At which shear strain between [1-100] and [0001] does ScAlN2 (P-3m1) reach a mean nearest-neighbour distance of 2.1081 Å, within 0.0010 Å? We answer that by running PBEsol calculations in VASP 6.6.1. Keep in mind that the choices are 0, +1.8, +3.6 and +5.4 %. We can't do a run at any other setting.

We start at 0 % and get 2.1260 Å.
Too high on the first try, and that was at the end of the range, so there is nothing further in that direction. We go to +3.6 %, which comes out at 2.1080 Å.
So we're within the tolerance, and that ends the search.